Finding the thickness of a film with (001) faces that gives NbW2 (I4/mmm) the wanted density of states near the Fermi level

This page tracks a search: what thickness of a film with (001) faces brings the density of states near the Fermi level of NbW2 (I4/mmm) to 2.01 states/eV per atom, to within 0.05 states/eV per atom? The calculations use PBE in VASP. The workflow accepts only 4.8, 9.7, 14.5 and 19.4 Å as settings, so the answer has to come from this list.

The first run, at 9.7 Å, gives 1.60 states/eV per atom.
This is too low, and one run does not show which way to go, so we try 14.5 Å next. It gives 1.18 states/eV per atom.
We move away from the target, so the next run goes the other way, to 4.8 Å, and yields 2.04 states/eV per atom.
This meets the target of 2.01 states/eV per atom within the tolerance, which ends the search after three runs.